Searching crystals that contain tin for a target elastic constant C11

We search 12 crystals that contain tin for one with an elastic constant C11 of 129 GPa, within 10 GPa. Each candidate is calculated in turn with SevenNet-0 in SevenNet.

The volume per atom of each candidate is known from previous calculations and is given in the table.

| candidate | structure | volume per atom (Å³) |
|---|---|---|
| MgIn2SnO6 | P-6m2 | 13.100 |
| Mg6GaSn | P4/mmm | 21.712 |
| BaHf2SnO6 | P4/mmm | 14.543 |
| V6SiSn | Pm-3 | 14.148 |
| ZnSnO3 | R32 | 11.898 |
| Ba2TaSnO6 | P4/mmm | 14.909 |
| Mg2Ni2Sn | P4/mbm | 16.567 |
| Si5SnC6 | P3m1 | 11.480 |
| LuCdSn | half-Heusler | 26.912 |
| Ca3SnO | Pm-3m | 22.708 |
| In2Au3SnBi3 | P3m1 | 27.732 |
| SnO2 | rutile | 12.598 |

Among crystals that contain tin, a larger volume per atom has in earlier results mostly gone with a lower elastic constant C11, and we use this to pick the next candidate.

We start with SnO2, which gives 207 GPa.

The result is above the target. Next is Mg2Ni2Sn, with a larger volume per atom of 16.567 Å³, which gives 128 GPa.

This crystal is the one we were looking for.